## Finding the strain along [110] under uniaxial stress at which Fe3NiN (Pm-3m) reaches a set uniaxial stress

Goal: the strain along [110] under uniaxial stress at which the uniaxial stress of Fe3NiN (Pm-3m) reaches -1.413 GPa, within 0.300 GPa. Calculations use PBEsol in VASP. Calculations can be done for -1.5, -0.75, +0.75 and +1.5 % and for no other settings.

Starting point: -1.5 %. Result: -2.737 GPa. Current value: too low. Since more stretching needs more tensile stress, the search moves toward +0.75 %. The run at +0.75 % gives 1.373 GPa.

By a straight line through the last two results, the target lies near -0.78 %. -0.75 % is the closest setting available. It yields -1.261 GPa. The value is within the tolerance. The target was -1.413 GPa. Runs made: three runs.